Among 9 crystals that contain iridium, which reaches a minimum optical phonon frequency of 152.83 cm⁻¹ to within 3.00 cm⁻¹? VASP 6.6.1 calculations with HSE06, one candidate at a time, will tell.

Earlier calculations give the following bulk moduli for the candidates.

```
candidate     structure  bulk modulus (GPa)
TiIrSb     half-Heusler               173.0
TaIrGe     half-Heusler               220.6
ZrIrSb     half-Heusler               169.4
MgZrInIr          F-43m               144.4
MgZrTlIr          F-43m               140.7
TaIrSn     half-Heusler               204.3
HfIrSb     half-Heusler               176.3
TaIrSi     half-Heusler               237.3
MgZrAlIr          F-43m               154.6
```

In earlier results for crystals that contain iridium, bulk moduli and minimum optical phonon frequencies mostly rise together: a higher bulk modulus, a higher minimum optical phonon frequency. The selection follows this trend.

The first candidate is HfIrSb, with a minimum optical phonon frequency of 166.67 cm⁻¹. Too high, so next comes a crystal with a lower bulk modulus: MgZrAlIr, at 154.6 GPa. It gives 153.06 cm⁻¹. This crystal is the one sought, and the search ends here.